Among 11 crystals of space group Pmn2_1, I searched for one whose volume per atom equals 21.3 Å³ to within 0.4 Å³, using PBEsol calculations in Quantum ESPRESSO, one candidate at a time.

I used the already known mean atomic masses of the candidates, collected in the following table.

```
candidate  mean atomic mass (u)
FeTeS                        72
PdPtSn2                     135
Ga2AsP                       61
CoPdGe2                      78
ZnBeO2                       27
GaAlN2                       31
OsSnTe                      146
ZrPtGe2                     108
Ge2SnPb                     118
NiRuSiGe                     65
HfSnO4                       60
```

For crystals of space group Pmn2_1, earlier calculations show that the volume per atom mostly rises with the mean atomic mass: a higher mean atomic mass usually comes with a larger volume per atom. This guided my choice.

Starting with GaAlN2, I obtain 10.9 Å³. The value is below the target. Moving to a higher mean atomic mass, I calculated ZrPtGe2, whose mean atomic mass is 108 u, and found 17.4 Å³. Since the result falls short of the target, the next candidate has a higher mean atomic mass. I took PdPtSn2 (135 u) and obtained 19.1 Å³. Because this is too low, I picked OsSnTe next, with a higher mean atomic mass (146 u). The calculation yields 21.7 Å³. That is within the tolerance of the target, and I stopped the search at this crystal.